The aim is to find the thickness of a film with (110) faces at which GaP (zinc blende) has an ionisation energy of 5.324 eV, to within 0.010 eV. Calculations were performed with PBE using Quantum ESPRESSO. Results exist for the settings 3.9, 7.8, 11.7 and 15.6 Å only. Intermediate settings were not computed.

At 15.6 Å, the initial calculation yields 5.305 eV.

A value that is too low at the outermost setting leaves only one direction open. This was the outcome of the first run, and the search continued with 11.7 Å, which gave 5.329 eV.

The result is close enough to 5.324 eV, so no further runs are needed. The search took two runs.